This search concerns Ni6PtIrSi8 (Pm) and its mean nearest-neighbour distance. The target is 2.307 Å, with a tolerance of 0.001 Å. The setting to vary is the biaxial strain in the (001) plane, and the runs use PBEsol in VASP. The only settings that can be computed are -2.4, -1.2, 0, +1.2 and +2.4 %.

We begin with a run at -2.4 %. This gives 2.284 Å. The current value is too low. From physics, stretching a crystal usually moves its atoms apart. The search therefore moves to 0 %. This run gives 2.295 Å. A straight line through the last two runs reaches the target at about +2.6 %. The nearest available setting is +2.4 %. It gives 2.307 Å. This value is close enough to 2.307 Å. The search ends after three runs.